Question: which of 13 films with (11-20) faces has a surface energy of 1.05 J/m², within 0.06 J/m²? The surface energy is calculated for one candidate at a time, with PBE in Quantum ESPRESSO.

Known mean nearest-neighbour distance values for the candidates, from earlier calculations:

```
candidate          crystal structure    film  mean nearest-neighbour distance (Å)
CuPt(11-20)                  WC type   8.2 Å                                2.588
Pb2TeSe(11-20)                  R-3m   9.0 Å                                2.940
InAlN2(11-20)                   P3m1   6.7 Å                                1.914
Sn5Se3S2(11-20)                 R-3m   6.3 Å                                2.696
SrHfCO(11-20)                    R3m   3.4 Å                                2.158
TiMoN2(11-20)                  P-6m2   8.6 Å                                2.077
SrCaCu2Sb2(11-20)              P-3m1   9.0 Å                                2.788
AlAg(11-20)                     R-3m  10.4 Å                                2.759
SnPbO2(11-20)                    R3m   7.6 Å                                2.127
ZrTiGe2(11-20)                  R-3m   7.6 Å                                2.592
In2BiSb(11-20)                   R3m   7.2 Å                                2.898
ScN(11-20)                  P6_3/mmc   5.5 Å                                2.067
AlGaIn2N4(11-20)                P3m1   5.1 Å                                1.966
```

Choice of candidate uses a trend from earlier results: among films with (11-20) faces, those with a larger mean nearest-neighbour distance mostly have a lower surface energy.

The first calculation, for ScN(11-20), gives 1.41 J/m².

Since the value is too high, a crystal with a larger mean nearest-neighbour distance is chosen next. This is SrHfCO(11-20), with 2.158 Å, and it gives 1.03 J/m².

That matches. Search done after two runs.